### Reaching a set maximum zone-centre phonon frequency without LO shift in BAs (P6_3/mmc) by adjusting the biaxial strain in the (0001) plane

Which biaxial strain in the (0001) plane brings the maximum zone-centre phonon frequency without LO shift of BAs (P6_3/mmc) to 747.3 cm⁻¹, give or take 10.0 cm⁻¹? The answer comes from r2SCAN+rVV10 calculations in VASP. Results are available for -3, -1.5, 0, +1.5 and +3 %, and nowhere in between.

First, at -3 %: 941.1 cm⁻¹. Starting from an end of the range produced a value that was too high, so all remaining candidates lie on one side. Next in line is 0 %, with a result of 838.6 cm⁻¹.

By a linear estimate from the last two runs, the target lies at about +2.7 %. Running at +3 %, the nearest available setting, gives 740.5 cm⁻¹. This is within the tolerance, so the search ends here.